Determination of the share of K replaced by Cs that yields a prescribed lattice parameter a in KCl (rock salt)

At which share of K replaced by Cs does the lattice parameter a of KCl (rock salt) come to 6.47 Å, within 0.05 Å? This is determined below with PBE in Quantum ESPRESSO. The settings considered here are restricted to 0, 25, 50, 75 and 100 %.

An initial run is made at 75 % and results in 6.94 Å. Since the value is too high and the direction of change is not yet known, a second calculation is carried out at 100 %, yielding 7.07 Å.

Since the value departed from the target, the direction is reversed and 25 % is examined, giving 6.60 Å. From a straight line through the two most recent results, the target is expected at about 4 %. The run is made at 0 %, the nearest available setting, and gives 6.36 Å. The target of 6.47 Å lies between the results for the neighbouring settings 0 % and 25 %, but neither result falls within the tolerance. The closest is 0 %, with 6.36 Å. Linear interpolation between the two results places the target at about 11 %.